Selection of a crystal by effective hole mass among crystals that contain indium

The task is to find which of 12 crystals that contain indium has an effective hole mass of 0.36 mₑ, within 0.07 mₑ. The effective hole mass is calculated for one candidate at a time with r2SCAN in VASP. Geometry relaxation had been carried out with PBEsol and was not repeated here. Values of band gap for each candidate, from earlier calculations, are listed below.

```
candidate           band gap (eV)
Ca2YInSe5 (Cmc2_1)          1.817
InB3N4 (P-43m)              3.881
AlGaIn2O6 (P-6m2)           2.469
ScAlInN3 (P2_1)             2.914
In2PBr (Pmn2_1)             1.172
Al6GaInN8 (Pm)              2.996
ZnAlInO4 (R3m)              2.411
ScInN2 (I-42d)              2.287
Y2ScInN4 (P2/m)             1.199
ScAl2InSb4 (Pmm2)           0.960
GaInS2 (Pmn2_1)             1.643
MgAlInO4 (R3m)              3.318
```

In earlier results for crystals that contain indium, band gap and effective hole mass mostly increase together. Candidates are chosen accordingly. The first candidate is AlGaIn2O6. Its effective hole mass comes out as 1.89 mₑ. Above target. Next is ScAl2InSb4, with a smaller band gap (0.960 eV). Result: 0.32 mₑ. ScAl2InSb4 meets the target with 0.32 mₑ, after two runs.